Finding the pressure at which Sn3PbTe4 (Pm-3m) reaches a target lattice parameter a

The question is at which pressure the lattice parameter a of Sn3PbTe4 (Pm-3m) reaches 6.17 Å, within 0.01 Å. This can be answered with calculations using HSE06 in VASP. Of all the settings one might want, only 0, 1.5, 3 and 6 GPa can actually be computed.

A first run at 0 GPa comes out at 6.40 Å. Here it helps to recall that pressure usually shortens the lattice parameters. The value is currently too high, so the next run uses 1.5 GPa and gives 6.33 Å. The linear estimate from the last two runs is about 4.9 GPa. The nearest setting I can use is 6 GPa, and it gives 6.17 Å. This result is close enough to 6.17 Å, and the search ends after three runs.